Which of the crystals of two elements has the required maximum zone-centre phonon frequency without LO shift

This search goes through 8 crystals of two elements one at a time, calculating the maximum zone-centre phonon frequency without LO shift with LDA in VASP, until one reaches 259 cm⁻¹ within 10 cm⁻¹.

Earlier calculations give the bulk modulus of each candidate:

| candidate | bulk modulus (GPa) |
|---|---|
| RuGe (P2_13) | 206.1 |
| ZnO (zinc blende) | 160.7 |
| InP (zinc blende) | 71.2 |
| GeSe (R3m) | 55.2 |
| In2Au (antifluorite) | 79.5 |
| MgB2 (P6/mmm) | 161.4 |
| LiAg7 (Fm-3m) | 119.0 |
| VMo (CsCl type) | 257.1 |

Earlier results for crystals of two elements suggest that the maximum zone-centre phonon frequency without LO shift is mostly higher where the bulk modulus is higher, and the search uses this as a guide.

The first candidate is GeSe, with a maximum zone-centre phonon frequency without LO shift of 125 cm⁻¹.

The result is below the target, so we moved to LiAg7, whose bulk modulus is higher at 119.0 GPa. It gives 297 cm⁻¹.

A linear estimate from the last two points suggests a bulk modulus near 104.9 GPa. The closest remaining candidate is In2Au, at 79.5 GPa, giving 127 cm⁻¹.

No crystal was found. On the evidence gathered and the rule steering the search, the bulk modulus ought to lie between 79.5 GPa and 119.0 GPa, and no untried candidate has a bulk modulus in that range. The best result was LiAg7's, at 297 cm⁻¹.